**Search among crystals that contain potassium for a crystal with a prescribed band gap**

The question addressed was which of 9 crystals that contain potassium attains a band gap of 2.27 eV, within 0.10 eV. The band gap was calculated successively for single candidates, using PBEsol with VASP.

The formation energy of each candidate is known from earlier calculations and is listed below.

\begin{tabular}{lrr}
\hline
candidate & structure & formation energy (eV/atom) \\
\hline
K4Sb3Br3 & Cm & -0.94 \\
KSbO3 & R-3 & -1.73 \\
K3Cu3P2 & R-3m & -0.31 \\
Rb3KCl4 & Pm-3m & -1.97 \\
KScPb2S6 & Amm2 & -0.67 \\
KIn6Cu4 & P-6m2 & -0.02 \\
K3GaCl6 & Fm-3m & -1.62 \\
KSb & P2\_1/c & -0.42 \\
K2AgBr3 & P-3m1 & -1.34 \\
\hline
\end{tabular}

For crystals that contain potassium, it was found earlier that the band gap is mostly smaller where the formation energy is higher. This trend is used in selecting candidates.

For K4Sb3Br3, calculated first, the result was 0.00 eV.

Since the last result was too low, a candidate with a lower formation energy was taken. For Rb3KCl4 (-1.97 eV/atom), 4.90 eV was obtained.

Drawing a straight line through the previous two results pointed to a formation energy of about -1.42 eV/atom. Among those left, K2AgBr3 (-1.34 eV/atom) was closest. Its result was 2.38 eV.

The search was stopped after three runs. As follows from the results collected and the rule applied, the wanted crystal should have a formation energy between -1.34 eV/atom and -0.94 eV/atom. No candidate in this interval remains to be tried. Of the values obtained, 2.38 eV for K2AgBr3 came closest to 2.27 eV.